## Dependence of the volume per atom of RuO2 (rutile) on biaxial strain in the (001) plane

The biaxial strain in the (001) plane at which the volume per atom of RuO2 (rutile) reaches 10.145 Å³, within 0.020 Å³, is determined from PET-OMAD-S calculations performed with UPET. The search was confined to the discrete settings -1, 0, +1 and +2 %.

An initial run at 0 % yields 10.292 Å³. The current value was too high. Given that stretching a crystal usually gives it more volume, a run at −1 % was carried out, and 10.155 Å³ was found. The tolerance is therefore satisfied, and the search was completed after two runs.